### Tuning the product of resistivity and mean free path of MgCu2 (cubic Laves) through the pressure

The aim is to find the pressure that brings the product of resistivity and mean free path of MgCu2 (cubic Laves) to 7.56 ×10⁻¹⁶ Ω m² within 0.02 ×10⁻¹⁶ Ω m². We calculate this with PBEsol in the unnamed code. We compute this quantity only at 0, 3, 6, 9 and 12 GPa.

At 0 GPa, the calculation yields 8.06 ×10⁻¹⁶ Ω m². The search starts at one end of the range, where the value turns out too high. The remaining settings all lie on one side, and the run with 6 GPa returns 7.73 ×10⁻¹⁶ Ω m². From a linear estimate, the target lies at about 9.1 GPa. The nearest setting we can use is 9 GPa, and it yields 7.66 ×10⁻¹⁶ Ω m². A straight line through the last two runs reaches the target at about 13.3 GPa. The nearest available setting, 12 GPa, gives 7.57 ×10⁻¹⁶ Ω m². This run satisfies the tolerance and completes the search.